To find out at which biaxial strain in the (001) plane the volume per atom of SrTi2PbO6 (P4/mmm) equals 11.90 Å³ to within 0.04 Å³, a series of r2SCAN calculations was run in the unnamed plane-wave code. Only the settings -2.4, -1.2, 0, +1.2 and +2.4 % were available for the runs.

I started with a run at −2.4 %, which gives 11.70 Å³.

Physics gives a clear hint here: stretching a crystal usually gives it more volume. With the value too low, the next setting to try was 0 %, and it produced 12.06 Å³.

From a linear estimate based on the last two runs, the target should be reached at about −1.1 %. Running at the nearest available setting, −1.2 %, gives 11.88 Å³.

This is close enough to the target of 11.90 Å³, so the search ended after three runs.